Below, 11 sheets that contain bismuth are examined one at a time until one has an electron affinity within 0.030 eV of 3.598 eV. Each electron affinity is calculated with PBE0@PBE in GPAW. Before these calculations, all structures had been relaxed with PBE+D3(BJ).

Earlier calculations give the band gap for every candidate, as shown in the following table.

```json
[
  {"candidate": "BiSb3Te4Se2", "form": "single layer", "band gap (eV)": 1.602},
  {"candidate": "Bi2Te3", "form": "2 layers", "band gap (eV)": 1.336},
  {"candidate": "Bi3SbTe6", "form": "single layer", "band gap (eV)": 1.958},
  {"candidate": "CdBiClO2", "form": "2 layers", "band gap (eV)": 4.819},
  {"candidate": "Bi4Te2Se3S", "form": "single layer", "band gap (eV)": 1.860},
  {"candidate": "Bi2Te2S", "form": "single layer", "band gap (eV)": 2.139},
  {"candidate": "LiBiBr2Cl2", "form": "5 layers", "band gap (eV)": 4.162},
  {"candidate": "Bi2TeSe2", "form": "turned 180°, Se over Bi", "band gap (eV)": 1.770},
  {"candidate": "BiSbI6", "form": "2 layers", "band gap (eV)": 3.378},
  {"candidate": "BiSbTeSe2", "form": "parallel, Se over Te", "band gap (eV)": 1.462},
  {"candidate": "BiSbBr6", "form": "2 layers", "band gap (eV)": 3.916}
]
```

In earlier results for sheets that contain bismuth, the electron affinity was mostly smaller when the band gap was larger. The next candidate is chosen with this in mind.

1. Starting with Bi2TeSe2, we obtain 4.291 eV.
2. The value is too high, which points to a larger band gap. The next choice, CdBiClO2 at 4.819 eV, yields 3.501 eV.
3. The last two results, joined by a straight line, suggest a band gap of about 4.445 eV. Among those left, LiBiBr2Cl2 (4.162 eV) is closest. The result is 3.583 eV.

This crystal meets the target of 3.598 eV, and the search stops after three runs.